This section determines the thickness of a film with (001) faces for which NbIrSi (Pnma) has a density of states near the Fermi level of 0.643 states/eV per atom, with a tolerance of 0.010 states/eV per atom. The calculations were done with VASP 6.6.1 at the PBEsol level. Permitted settings for the runs: 3.6, 7.3, 10.9 and 14.5 Å.

A first calculation at 10.9 Å yields 0.712 states/eV per atom. The result exceeds the target. A second run at 7.3 Å, needed to establish the direction, yields 0.759 states/eV per atom.

Direction incorrect. The next run at 14.5 Å, on the other side, gives 0.649 states/eV per atom. The result is within the tolerance, so no further runs are needed. Total: three runs.